This experiment determines, with PBE in VASP, the biaxial strain in the (001) plane at which Ga5InP6 (Cm) has a mean nearest-neighbour distance within 0.002 Å of 2.405 Å. The protocol allows calculations at -1.5, 0, +1.5 and +3 % and at no intermediate or further settings.

Starting at 0 %, the calculation yields 2.392 Å. At this stage the result is too low, and stretching a crystal usually moves its atoms apart. Setting +1.5 % is therefore run next. It gives 2.406 Å. With this result inside the tolerance, the search is concluded. Exactly 2.405 Å would, by interpolation, correspond to about +1.39 %.